The search covers 16 crystals that contain aluminium, looking for a formation energy of -1.337 eV/atom with a tolerance of 0.100 eV/atom. Each candidate is calculated separately with SevenNet-0 in SevenNet. Earlier calculations provide the mean nearest-neighbour distance of all candidates, as summarized below.

```
candidate       structure  mean nearest-neighbour distance (Å)
AlCuPd2            P4/mmm                               2.6456
YAl4GaN6             P3m1                               1.9367
AlInCd3O6             R3m                               2.1450
Al2Ni        antifluorite                               2.4373
AlCo2Mo            P4/mmm                               2.5231
La3AlO6               R-3                               2.1167
Al4Ni2PtRu           R-3m                               2.5332
AlGa2P3                Cc                               2.3785
Al2CoRu           Heusler                               2.5437
Al2SnPbO6              R3                               1.9859
LaAl3Au              I4mm                               2.6909
ScAl3O6                R3                               1.8981
Al2GaAg3Se6            C2                               2.5009
CdAl2O4              Cmcm                               1.9693
AlCuPd2              Pmmm                               2.5981
Al5Ni3CuIr           P4mm                               2.5151
```

For crystals that contain aluminium, earlier results link a larger mean nearest-neighbour distance with a higher formation energy in most cases, which indicates where to look next. The search opens with Al2GaAg3Se6, at -0.553 eV/atom. This is too high, so a crystal with a smaller mean nearest-neighbour distance is next: AlInCd3O6, with 2.1450 Å. It gives -1.383 eV/atom. This crystal is the one sought, which ends the search after two runs.